# A target Debye temperature among crystals of space group I-4m2 that contain sulfur

Out of 12 crystals of space group I-4m2 that contain sulfur, one is sought whose Debye temperature equals 223 K within 6 K. The Debye temperature is computed candidate by candidate with r2SCAN in the unnamed code. The mean atomic mass is already known for every candidate. The table below lists it.

| candidate | mean atomic mass (u) |
|---|---|
| Ga2CuPS2 | 49.68 |
| Cd5Se2S3 | 81.62 |
| Zn5Se2S3 | 58.10 |
| LiIn2BiS2 | 84.95 |
| MgCd2Se2S | 73.19 |
| Mg2Cd3S5 | 54.61 |
| ZnHg4S5 | 102.80 |
| Cd2HgSe2S | 102.57 |
| BeCd2Se2S | 70.64 |
| Hg5Se2S3 | 125.71 |
| CdHg4S5 | 107.51 |
| MgHg4S5 | 98.70 |

Earlier work on crystals of space group I-4m2 that contain sulfur links the mean atomic mass to the Debye temperature inversely. Where the mean atomic mass is higher, the Debye temperature mostly falls. This guides the selection.

1. The search starts with LiIn2BiS2, which gives 193 K.
2. Since the result is too low, a candidate with a lower mean atomic mass is chosen. MgCd2Se2S has a mean atomic mass of 73.19 u and gives 214 K.
3. A straight line through the last two results puts the target at a mean atomic mass of about 68.15 u. Of the remaining candidates, BeCd2Se2S comes nearest, with 70.64 u. It gives 252 K.

The search ends without a match. The results so far and the rule that guided the search put the mean atomic mass of the wanted crystal between 70.64 u and 73.19 u. None of the untried candidates falls in that range. The closest result was that of MgCd2Se2S, at 214 K.